At what share of Ti replaced by W does the density of Ti3VO8 (Cm) come to 5.3 g/cm³, within 0.2 g/cm³? To answer this, we ran calculations with PBEsol in the unnamed plane-wave code at a sequence of settings. The calculations could only be carried out at 0, 33.3, 66.7 and 100 %, so the answer has to be read from these settings.

The search opened with a run at 66.7 %, which gave 6.9 g/cm³.

That was higher than wanted, but one run could not show which way to go, so we probed at 33.3 % as well and found 5.3 g/cm³.

This lies within the tolerance, so the search ended here after two runs.